Among crystals of space group C2/m, a crystal with the wanted Fermi velocity

The task is to find, among 12 crystals of space group C2/m, a crystal with a Fermi velocity of 5.917 ×10⁵ m/s within 0.100 ×10⁵ m/s. We calculate one candidate after another with r2SCAN, using the unnamed plane-wave code. We first relax all structures with PBEsol and then carry out the calculations on them. The following table gives the mean atomic mass for each candidate, which is known before the search.

| candidate | mean atomic mass (u) |
|---|---|
| RhIr3 | 169.89 |
| CoPd2Rh | 93.67 |
| FePd | 81.13 |
| FeNi | 57.27 |
| Co2NF | 37.72 |
| CoRh | 80.92 |
| NiPd | 82.56 |
| AlCo | 42.96 |
| CoRhIr2 | 136.57 |
| CoPt2Rh | 138.00 |
| IrRu | 146.64 |
| CoNi2Rh | 69.81 |

Earlier results for crystals of space group C2/m show that those with a higher mean atomic mass mostly have a higher Fermi velocity. I use this to guide the choice.

For the first candidate, FeNi, we obtain 3.485 ×10⁵ m/s. Because the result is too low, we move to a higher mean atomic mass and choose CoPt2Rh (138.00 u). Its result is 3.951 ×10⁵ m/s. To raise the result, we look for a crystal with a higher mean atomic mass. RhIr3, at 169.89 u, gives 5.931 ×10⁵ m/s. This matches 5.917 ×10⁵ m/s within the tolerance, so the search ends here after three runs.